Task: find the strain along a shortest lattice vector under uniaxial stress at which W2MoSeS5 (single layer) has a band gap of 1.79 eV (tolerance 0.01 eV). Method: PBE, in GPAW 26.7.0. Structures: relaxed with PBEsol before these calculations. Runs can be made only at -1, -0.5, 0, +0.5 and +1 %.

Starting at 0 %: 1.74 eV. Below the target, with no direction known from a single run. Run 2, at +0.5 %: 1.72 eV. By a straight line through the last two points, the target lies at about -1.25 %. Next run at -1 %, the nearest possible setting, gives 1.79 eV. This is within the tolerance, and the search ends.

Summary of runs in the sequence carried out:

| strain (%) | band gap (eV) |
|---|---|
| 0 | 1.74 |
| 0.5 | 1.72 |
| -1 | 1.79 |